**Finding the biaxial strain in the (0001) plane at which Hf3Se5S (R3) reaches a target strain normal to the plane**

To answer at which biaxial strain in the (0001) plane the strain normal to the plane of Hf3Se5S (R3) reaches 0.43 % within 0.05 %, runs with r2SCAN+D3(BJ) in GPAW 26.7.0 are carried out. Within this work, runs are possible at -1, -0.5, +0.5 and +1 % and at no other settings.

A first run is made at +0.5 % and gives -0.24 %. It is known that a crystal that is stretched in a plane usually gets thinner across it. With the present value too low, the next run therefore uses -1 %, which yields 0.44 %. Here the tolerance is met, and the search stops after two runs in total.